Selecting from crystals of space group Cm that contain antimony by bulk modulus

To find a bulk modulus of 39 GPa, within 2 GPa, among 11 crystals of space group Cm that contain antimony, we calculate the bulk modulus of single candidates in turn, with PET-OMAD-S in UPET 0.3.1.

Earlier calculations have already provided the volume per atom for all candidates. They are collected in the following table.

| candidate | volume per atom (Å³) |
|---|---|
| Ba3Pd6Sb2AsP3 | 21.79 |
| GaIn4BSb6 | 30.29 |
| Al2In3SbAs4 | 27.20 |
| Ta5SbAs3 | 18.66 |
| Al6SbAs3P2 | 22.91 |
| Ta2SbPS2 | 18.64 |
| Sc4AlInSb6 | 33.67 |
| Al2Ga4SbAs5 | 23.72 |
| In2CdSnSb4 | 34.41 |
| Sb4AsPS4 | 22.86 |
| Tl2CdSnSb4 | 35.35 |

We let earlier results for crystals of space group Cm that contain antimony guide the choice. In those, a larger volume per atom mostly came with a lower bulk modulus.

The search opens with In2CdSnSb4. Its bulk modulus is 43 GPa. The result is above the target. We therefore try Tl2CdSnSb4, with a larger volume per atom of 35.35 Å³, and obtain 38 GPa. This value is within the tolerance, so this crystal is the one we wanted.